Calculations with EAM, performed in LAMMPS 22 Jul 2025, are used to determine the biaxial strain in the (100) plane at which the density of Ag2W3 (Fmmm) equals 14.964 g/cm³ to within 0.030 g/cm³. Calculations are available only at the following settings: -1.2, 0, +1.2 and +2.4 %.

Starting at 0 %, one obtains 15.196 g/cm³. So far the value is too high. It is known that stretching a crystal usually lowers its density. The search therefore moves to +1.2 %, and the result is 14.976 g/cm³. This value satisfies the tolerance, and the search therefore ends.